# Searching crystals that contain gallium for a wanted maximum zone-centre phonon frequency without LO shift

Which of 10 crystals that contain gallium has a maximum zone-centre phonon frequency without LO shift of 712 cm⁻¹, within 10 cm⁻¹? I calculated the maximum zone-centre phonon frequency without LO shift for one candidate at a time, using LDA in VASP. Below is the bulk modulus of each candidate, taken from earlier calculations.

```
candidate    structure  bulk modulus (GPa)
Al3Ga3As5P        P3m1                77.5
YAlGa2N4          P2/m               193.0
GaIn2P3          I-4m2                76.2
Al2Ga2InAs5        R3m                70.9
Ga2InAs2N         P3m1                79.1
Ga4Sb2AsP          I-4                67.7
AlGa2InO6           R3               222.1
Al2GaSbP2         P3m1                72.5
GaInSbAs          P3m1                57.6
ScGaN2          P4/mmm               223.7
```

Among crystals that contain gallium, a higher bulk modulus has mostly gone with a higher maximum zone-centre phonon frequency without LO shift in earlier results. That guided the choice here.

First candidate: Al3Ga3As5P, giving 437 cm⁻¹. The value is too low, so a higher bulk modulus is needed. YAlGa2N4, at 193.0 GPa, gives 711 cm⁻¹. This is the crystal I was looking for, so the search ends here.